Which of 11 crystals of four elements has a band gap of 1.196 eV, within 0.060 eV? We calculate the band gap with PBE in VASP 6.6.1, one candidate at a time. Earlier calculations provide the following values of the mean nearest-neighbour distance for the candidates.

\begin{tabular}{lrr}
\hline
candidate & structure & mean nearest-neighbour distance (Å) \\
\hline
Y2AlGaN4 & Pmm2 & 2.043 \\
Co3Ni3RuGe & R3 & 2.400 \\
Nb2WCN2 & Ima2 & 2.210 \\
AlGa3As2P2 & Amm2 & 2.418 \\
NaSr3SbO6 & R-3c & 2.208 \\
Zn4TeSe2S & I-4 & 2.448 \\
NbAlRhRu & P4mm & 2.631 \\
Be2CdHgTe4 & P3m1 & 2.561 \\
ScGaCu2O4 & P-31m & 1.912 \\
Zn5TeSe3S & Imm2 & 2.478 \\
Al4NiCuPt2 & Amm2 & 2.575 \\
\hline
\end{tabular}

Earlier results for crystals of four elements show that those with a larger mean nearest-neighbour distance mostly have a smaller band gap, and this guides the choice of the next candidate.

We begin with AlGa3As2P2 and obtain 1.025 eV. Since the value is too low, we choose Co3Ni3RuGe, with a smaller mean nearest-neighbour distance of 2.400 Å. The calculation gives 0.000 eV. The value for Co3Ni3RuGe moves the wrong way. Clearly the mean nearest-neighbour distance is not all that counts. Since the value is too low, we choose Y2AlGaN4, with a smaller mean nearest-neighbour distance of 2.043 Å. The calculation gives 1.220 eV. That matches the target of 1.196 eV, and the search stops after three runs.